**The transverse strain of CdPbSeS (R3m) as a function of strain along [0001] under uniaxial stress, and where it hits the target**

At which strain along [0001] under uniaxial stress does the transverse strain of CdPbSeS (R3m) reach 0.7 %, within 0.1 %? We answer this with MACE-MPA-0 calculations in MACE 0.3.16. The settings available for the runs are -2, -1, +1 and +2 %, and no others.

The first run, at +1 %, gives -0.3 %. The current value is too low. From physics, a crystal that is stretched in one direction usually shrinks across it. That points us to -1 %, and the run gives 0.3 %. A linear estimate based on the last two runs gives -2.3 %. Next is -2 %, the closest available setting, with a result of 0.7 %. The value lies within the tolerance of the target, so no further runs are needed.

All runs so far are collected in the following table, in chronological order.

| strain (%) | transverse strain (%) |
|---|---|
| 1 | -0.3 |
| -1 | 0.3 |
| -2 | 0.7 |